The aim here is to find the biaxial strain in its plane at which AsP (single layer) has a band gap of 0.48 eV, within 0.03 eV, using PBE+D3 calculations in Quantum ESPRESSO. All structures were first relaxed with PBEsol and then used unchanged in the calculations. The workflow supports runs at the following settings only: -1.5, -0.75, 0, +0.75 and +1.5 %.

Starting at 0 % gives a value of 0.60 eV. This is too high, and one run does not show which way to go, so a second run is made at -1.5 %. It gives 0.32 eV.

A straight line through the last two runs reaches the target at about -0.64 %. The nearest available setting is -0.75 %, which gives 0.46 eV. This lies within the tolerance, so the search ends.

Each run discussed in this section appears in the table below, listed in the order in which it was made.

| strain (%) | band gap (eV) |
|---|---|
| 0 | 0.60 |
| -1.5 | 0.32 |
| -0.75 | 0.46 |